This page records a search among 11 crystals of space group C2 for a density of 8.039 g/cm³, within 0.200 g/cm³. Each candidate is calculated in turn with PBEsol in VASP 6.6.1.

For each candidate, the mean atomic mass is known beforehand. These values are listed here.

| candidate | mean atomic mass (u) |
|---|---|
| AlGaAsP | 50.7 |
| Cd4Hg2Te4SeS | 122.7 |
| ZnHgPbS3 | 94.9 |
| Ta2NbAl2W3 | 132.5 |
| KCrBi2O7 | 56.5 |
| Pb2TeS | 143.5 |
| AlIn3As2P2 | 72.9 |
| HfSi4GeO12 | 30.9 |
| YScTa2O8 | 52.0 |
| YSc2AlSi4O14 | 24.6 |
| ZrTiSi3Ge | 49.3 |

Earlier results for crystals of space group C2 show that those with a higher mean atomic mass mostly have a higher density. This was used to guide the choice of candidates.

The search is started with YScTa2O8. Its density is found to be 7.505 g/cm³. The value lies below the target, and a candidate with a higher mean atomic mass is taken: KCrBi2O7 (56.5 u), which gives 5.348 g/cm³. Against the rule of thumb, KCrBi2O7 led further from the target, which shows that more than the mean atomic mass matters. The search is continued nonetheless. With the result below the target, ZnHgPbS3 is calculated next, as its mean atomic mass of 94.9 u is higher. This yields 7.095 g/cm³. The linear estimate from the last two results is a mean atomic mass of about 115.6 u. The remaining candidate nearest to that is Cd4Hg2Te4SeS, at 122.7 u, and it gave 6.431 g/cm³. With Cd4Hg2Te4SeS, the result moved away from the target instead of toward it. The mean atomic mass is evidently not all that counts, and further candidates are tried. With the result below the target, Pb2TeS is calculated next, as its mean atomic mass of 143.5 u is higher. This yields 8.076 g/cm³. With this, the sought crystal is found, and no further candidates were calculated.